At which strain along [001] under uniaxial stress does the minimum direct gap of GaN (zinc blende) reach 1.510 eV, within 0.005 eV? I answer this with PBE calculations in VASP. Keep in mind that the calculations cover just 0, +0.8, +1.6 and +2.4 %. Values in between were not computed.

At 0 %, the first result is 1.544 eV.

Too high on the first run, at a setting that cannot be pushed further: so the remaining candidates all lie on one side. The next run uses +1.6 % and gives 1.475 eV.

By a straight line through the two most recent points, the target lies at about +0.79 %. At +0.8 %, the closest setting I can use, I get 1.510 eV.

That is within the tolerance, which ends the search.